My question here is simple: what biaxial strain in the (100) plane brings the strain normal to the plane of In3AsP2 (I-4m2) to 1.15 %, give or take 0.10 %? To find out, I ran PET-OMat-S calculations in UPET. Only the following settings could be computed: -1.6, -0.8, +0.8 and +1.6 %.

At +0.8 %, the result is -0.47 %. So far the value was too low. It is well established that a crystal that is stretched in a plane usually gets thinner across it, so the next setting to try was -1.6 %, and it gave 1.09 %. With 1.09 % at -1.6 %, I have reached 1.15 % within the tolerance, after two runs.